**The volume per atom of Mg3BiSb (P3m1) as a function of biaxial strain in the (0001) plane**

The question for Mg3BiSb (P3m1) is at which biaxial strain in the (0001) plane its volume per atom reaches 26.61 Å³, within 0.06 Å³. We answer it with PBEsol calculations in VASP. Runs exist for -1.6, -0.8, 0, +0.8 and +1.6 % and for no other settings, so the question has to be answered on this grid.

The first run, at +1.6 %, gives 27.22 Å³.

As stretching a crystal usually gives it more volume, and the present value is too high, the search moves towards +0.8 %. With this setting we obtain 26.94 Å³.

A straight line through the last two runs reaches the target at about −0.14 %. The nearest setting available is 0 %, which gives 26.64 Å³.

This agrees with the target within the tolerance, which concludes the search.